We look for a crystal with a mean nearest-neighbour distance of 2.7266 Å, within 0.0200 Å, among 11 crystals that contain molybdenum. Candidates are calculated one at a time with PBEsol, using the unnamed code.

Below is a table of the candidates and their known mean atomic mass.

```
candidate	structure	mean atomic mass (u)
ReMoS6	P4/m	59.3
Mo6As5P	P-62m	81.8
HfNbMo2	P2/m	115.8
HfTi2MoSi4	Pm	60.3
TiMoN2	Pnnm	43.0
TaMo3N4	P-6m2	65.6
TaMoCS	P3m1	80.2
RuMoSi	P-62m	75.0
LiGaMo2O8	P-1	33.0
ZrTa2MoSi2	Fmm2	100.9
MoB	WC type	53.4
```

In earlier results for crystals that contain molybdenum, the mean atomic mass and the mean nearest-neighbour distance mostly rise together, so that a higher mean atomic mass tends to mean a larger mean nearest-neighbour distance. The candidates are picked with this in mind.

1. The first candidate is TaMoCS, and its mean nearest-neighbour distance comes out at 2.2871 Å.
2. That is too low. A candidate with a higher mean atomic mass is needed, so HfNbMo2 (115.8 u) comes next and gives 2.7371 Å.

That value is close enough to 2.7266 Å, so this crystal is the one sought, found after two runs.